The candidates are 10 crystals of four elements. The goal is a band gap of 0.38 eV, within 0.07 eV. Each candidate is calculated separately with PBEsol in Quantum ESPRESSO.

For all candidates, the mean atomic mass is known in advance. It is listed in the following table.

```
candidate   structure  mean atomic mass (u)
CaReBiSb       I4/mmm                139.26
Zn2GeSnO6          R3                 41.81
Co4NiCu2Ir       P2/m                 76.72
ZnPbSeS          P3m1                 95.90
Y2Sc3InN6        P3m1                 42.63
LiLaTi2O6       I-42m                 33.76
NaV4SbO12         P-1                 30.03
ZrHfTi2Ge4       P2/m                 82.00
NaScZr2O6      P4/mmm                 34.64
Si3Ge4Pb2C        R3m                 80.12
```

For crystals of four elements, earlier results show a trend. Where the mean atomic mass is higher, the band gap is mostly smaller. The choice of candidates follows this trend. Candidate one is Co4NiCu2Ir. It yields 0.00 eV. This result is too low. The next candidate therefore has a lower mean atomic mass. It is Y2Sc3InN6, with a mean atomic mass of 42.63 u. Its result is 0.38 eV. This is the crystal the search was looking for. It was found after two runs.